Among 10 crystals of four elements, one with a Young's modulus of 76 GPa, within 10 GPa, is sought. The Young's modulus is calculated for one candidate at a time at the PET-OMAD-S level with UPET.

The volume per atom of each candidate, as known from earlier calculations, is listed in the following table.

```json
[
  {"candidate": "ZnSiBiAs", "structure": "R3m", "volume per atom (Å³)": 25.59},
  {"candidate": "Ti2Pt2SiGe", "structure": "P-4m2", "volume per atom (Å³)": 16.93},
  {"candidate": "NbW3Si7Ge", "structure": "I4mm", "volume per atom (Å³)": 13.81},
  {"candidate": "Ga7Sb3As3P", "structure": "P1", "volume per atom (Å³)": 24.56},
  {"candidate": "SrZrB4C4", "structure": "P4/m", "volume per atom (Å³)": 9.97},
  {"candidate": "Al2GaIn3Sb6", "structure": "P3m1", "volume per atom (Å³)": 31.69},
  {"candidate": "Ga2In5As6N", "structure": "R3m", "volume per atom (Å³)": 24.73},
  {"candidate": "Zn3CdSeS3", "structure": "P3m1", "volume per atom (Å³)": 21.25},
  {"candidate": "Tl2Bi2Te3Se", "structure": "Cm", "volume per atom (Å³)": 32.30},
  {"candidate": "CaZn2SbN", "structure": "Pmmm", "volume per atom (Å³)": 17.38}
]
```

Earlier results for crystals of four elements show that a larger volume per atom mostly goes with a lower Young's modulus, and this trend is used to guide the choice of candidates.

For Ti2Pt2SiGe, chosen as the starting candidate, the Young's modulus is found to be 170 GPa. The value exceeds the target, so a candidate with a larger volume per atom is chosen. For Ga7Sb3As3P (24.56 Å³), 87 GPa is obtained. A straight line through the last two results places the target at a volume per atom of about 25.57 Å³. Of the remaining candidates, ZnSiBiAs (25.59 Å³) lies closest and gives 59 GPa. A smaller volume per atom is sought next because the value is too low, and Ga2In5As6N, with a volume per atom of 24.73 Å³, gives 70 GPa. This result is within the tolerance, so this crystal was identified as the one sought.